### Setting the volume per atom of Zn2Ni2SbAs (P4mm) by strain along [001] under uniaxial stress

This search finds the strain along [001] under uniaxial stress that gives Zn2Ni2SbAs (P4mm) a volume per atom of 14.584 Å³, within 0.004 Å³. Each run is a PBEsol calculation in VASP 6.6.1. No setting other than -1.5, -1, -0.5 and 0 % can be run.

Run one, at 0 %: 14.608 Å³. It is known that stretching a crystal usually gives it more volume. The value so far is too high, so the search continues with −1 %, which yields 14.557 Å³.

By a linear estimate the target lies at about −0.47 %. The run at −0.5 %, the nearest setting, gives 14.584 Å³. That result meets the target of 14.584 Å³ within the tolerance. The search stops after three runs.

The complete list of runs, in the sequence they were carried out, is given here.

| strain (%) | volume per atom (Å³) |
|---|---|
| 0 | 14.608 |
| −1 | 14.557 |
| −0.5 | 14.584 |